This study seeks the biaxial strain in the (0001) plane that brings the mean nearest-neighbour distance of SiGe3 (P6_3mc) to 2.3958 Å, within 0.0010 Å, by means of Tersoff calculations with LAMMPS 22 Jul 2025. The available runs are restricted to settings of -2.4, -1.6, -0.8 and 0 %.

We begin at 0 %, which gives 2.4122 Å. The current value is too high. As stretching a crystal usually moves its atoms apart, the appropriate next setting is -0.8 %, for which the calculation returned 2.4047 Å.

A straight line through the last two runs reaches the target at approximately -1.75 %. The nearest available setting, -1.6 %, gives 2.3958 Å. The result agrees with the target of 2.3958 Å within the tolerance, which concludes the search.